The aim was to find which of 10 crystals of space group P4/mmm had a linear thermal expansion coefficient at 300 K of 8.6 ×10⁻⁶/K, within 0.2 ×10⁻⁶/K. The linear thermal expansion coefficient at 300 K was calculated for one candidate at a time with PET-OMAD-S in UPET 0.3.1.

The candidates, with their bulk modulus from earlier calculations, were as follows.

| candidate | bulk modulus (GPa) |
|---|---|
| PdIr | 276.35 |
| Ti2AlRu | 147.46 |
| TiRu6W | 278.82 |
| Y2AsP | 78.07 |
| TaW2Mo | 257.92 |
| YScSb2 | 64.69 |
| Hg2Ir | 127.23 |
| Al2CoOs | 209.01 |
| Y2SbP | 74.56 |
| Sc2AgRh | 113.71 |

For crystals of space group P4/mmm, a higher bulk modulus had mostly gone with a smaller linear thermal expansion coefficient at 300 K in earlier results, and this was used to decide which candidate to try.

1. The search began with Al2CoOs, which gave 8.1 ×10⁻⁶/K.
2. Being too low, the result pointed to a lower bulk modulus. Hg2Ir (127.23 GPa) was calculated next and gave 8.6 ×10⁻⁶/K.

This one fell within the tolerance and was taken as the result of the search for 8.6 ×10⁻⁶/K.